The target is a minimum direct gap of 5.02 eV for BN (P6_3/mmc), within 0.02 eV. The setting to vary is the biaxial strain in the (0001) plane. Each run uses r2SCANh in VASP. All structures had been relaxed with rVV10 first. That is a different method from the one used here. Runs are possible only at -2.4, -1.2, 0, +1.2 and +2.4 %.

We begin at +1.2 % and get 4.79 eV. The result is too low. To find which way to go, the next run is at -1.2 %. It gives 5.01 eV. This meets the target 5.02 eV. No further runs are needed.